We determine the share of Co replaced by Ir at which the volume per atom of TiAlCoRu (F-43m) reaches 13.909 Å³ within 0.050 Å³, using r2SCAN calculations in the unnamed plane-wave code. Calculations are available only at the following settings: 0, 33.3, 66.7 and 100 %.

At 33.3 %, the initial calculation yields 13.290 Å³. The result is below the target. A single run does not indicate the direction, so 100 % is tested next, giving 13.912 Å³. This agrees with the target within the tolerance. The search ends after two runs.